## Target bulk modulus of Mg3ZnS4 (Pm-3m): search over share of S replaced by Se

Calculations with PBEsol in Quantum ESPRESSO 7.5 were used to determine the share of S replaced by Se at which the bulk modulus of Mg3ZnS4 (Pm-3m) reaches 80.4 GPa, within 0.6 GPa. No settings other than 0, 25, 50, 75 and 100 % were considered in the calculations.

First, a run at 100 % is performed, giving 67.8 GPa. A value that was too low was obtained in the first run, which used one of the two extreme settings. The remaining candidates all lay on one side, and 75 % was taken next. The result was 73.5 GPa. A straight line through the last two runs reaches the target at about 45 %. The nearest available setting is 50 %, which gives 74.9 GPa. Since the target was approached but not reached, the setting is moved further, to 0 %. This gives 80.2 GPa. This value lies within the tolerance, so the search was concluded after four runs.